Among 9 crystals that contain magnesium, we look for one whose band gap is 1.76 eV, give or take 0.20 eV, using PBE in Quantum ESPRESSO to calculate one candidate after another. Each candidate's formation energy has been calculated before. The values are as follows.

<table>
<tr><th>candidate</th><th>structure</th><th>formation energy (eV/atom)</th></tr>
<tr><td>Ca2MgF6</td><td>P-3m1</td><td>−3.76</td></tr>
<tr><td>MgCo6Ge6</td><td>P6/mmm</td><td>−0.20</td></tr>
<tr><td>MgTiCu2O4</td><td>C2/m</td><td>−1.98</td></tr>
<tr><td>MgZn3Se2S2</td><td>P3m1</td><td>−0.87</td></tr>
<tr><td>Mg2Al3GaO8</td><td>C2/m</td><td>−2.69</td></tr>
<tr><td>Mg5TeSeS3</td><td>Imm2</td><td>−1.25</td></tr>
<tr><td>MgZnO2</td><td>P-6m2</td><td>−2.00</td></tr>
<tr><td>MgCuO2</td><td>Amm2</td><td>−1.54</td></tr>
<tr><td>Mg3Cu3P4</td><td>P-43m</td><td>−0.21</td></tr>
</table>

Within crystals that contain magnesium, earlier results link a higher formation energy to a smaller band gap in most cases. That link steers the choice.

Calculated first, Mg3Cu3P4 yields a band gap of 0.00 eV. The value falls short, which calls for a lower formation energy. Next comes Mg5TeSeS3, with −1.25 eV/atom, and it yields 1.63 eV. That is close enough to the target to end the search, after two runs, with this crystal.